Here we search for the strain along [111] under uniaxial stress that gives BP (zinc blende) a band gap of 1.031 eV, with a tolerance of 0.010 eV, by running revPBE calculations in ABINIT. Runs are available at -3, -2, -1 and 0 % and at no other settings.

Our starting point is 0 %, which gives 1.305 eV. The value from the first run, made at the end of the range, is too high. The remaining settings all lie on one side, so -1 % comes next. It yields 1.232 eV. A straight line through the last two runs reaches the target at about -3.8 %. The nearest available setting is -3 %, which gives 1.026 eV. This result is close enough to the target, so the search stops after three runs.